The 13 candidates are crystals that contain tellurium, and the aim is a mean nearest-neighbour distance of 1.9741 Å within 0.0500 Å. Calculations use MACE-MPA-0 in MACE, one candidate per run.

Known in advance for all candidates is the mean atomic mass, given in the following table.

\begin{tabular}{lr}
\hline
candidate & mean atomic mass (u) \\
\hline
Ni2AgTe4 (spinel) & 105 \\
HgPb4Te5 (C2/m) & 167 \\
Cs2TeSe2 (Cmc2\_1) & 110 \\
Ag6TeSe5 (P3m1) & 97 \\
Mn3TeO6 (R-3) & 39 \\
InGe2SbTe5 (Cm) & 113 \\
RbAuTe2 (P6\_3/mmc) & 134 \\
CeTe (rock salt) & 134 \\
TeO3 (Pnma) & 44 \\
Sn5Te2SeS2 (I4mm) & 99 \\
PdPt3Te7Se (P1) & 139 \\
CaCu2GeTe4 (I-42m) & 94 \\
MgGe2TeO6 (Fm-3m) & 39 \\
\hline
\end{tabular}

Among crystals that contain tellurium, a higher mean atomic mass has mostly gone with a larger mean nearest-neighbour distance in earlier results. The choice is guided by this. First candidate: InGe2SbTe5. Result: 2.8164 Å. Too high. Next comes Mn3TeO6, whose mean atomic mass is lower (39 u). Result: 2.0206 Å. This crystal matches the target, so the search is stopped. Total: two runs.